Screening crystals that contain cadmium for a target band gap

The aim was to identify, among 16 crystals that contain cadmium, a crystal whose band gap is 3.40 eV to within 0.20 eV, with each candidate calculated in turn by TPSS in Quantum ESPRESSO 7.5. The geometries were taken from earlier relaxations performed with r2SCAN.

The previously known mean atomic masses of the candidates are collected in the following table.

| candidate | mean atomic mass (u) |
|---|---|
| CdO (wurtzite) | 64.2 |
| CaCdF4 (P4/mmm) | 38.1 |
| CsCdBr3 (cubic perovskite) | 97.0 |
| Y2CdP2Br2 (R3m) | 73.1 |
| CdF2 (rutile) | 50.1 |
| Ti3ZnCdO8 (R3m) | 34.6 |
| Mg3Zn2BeCd2S8 (Cmm2) | 43.4 |
| CsCd4P3 (P4/mmm) | 84.4 |
| CsCdF3 (cubic perovskite) | 60.5 |
| Cd3HgS4 (P3m1) | 83.3 |
| Mg3ZnBe2Cd2S8 (P2) | 39.9 |
| La3Cd2Hg (P-3m1) | 140.4 |
| ZnCd2HgS4 (P3m1) | 77.4 |
| MgCd2S3 (P6_3mc) | 57.6 |
| CdF2 (P6_222) | 50.1 |
| Cs2Cd2Br3Cl3 (R-3m) | 83.7 |

In earlier results for crystals that contain cadmium, crystals with a higher mean atomic mass mostly had a smaller band gap, which guides the selection here.

A first calculation for CsCdBr3 gives 1.01 eV. With the result below the target, we turned to CdF2 (rutile), whose mean atomic mass of 50.1 u is lower, and found 3.32 eV. This crystal is therefore the one that was looked for, and the search ends after two runs.